### Mean nearest-neighbour distance of Cd2TeS (P3m1) as a function of biaxial strain in the (0001) plane

For Cd2TeS (P3m1), I searched for the biaxial strain in the (0001) plane that gives a mean nearest-neighbour distance of 2.636 Å, within 0.002 Å. The runs used PBEsol in CP2K. At the moment the only settings I can compute are 0, +1.5, +3 and +4.5 %.

At 0 %, the first result is 2.611 Å.

The current value is too low. The relevant fact here is that stretching a crystal usually moves its atoms apart. Following it, the next setting is +3 %. That run gives 2.636 Å.

This one is within the tolerance. The search is finished.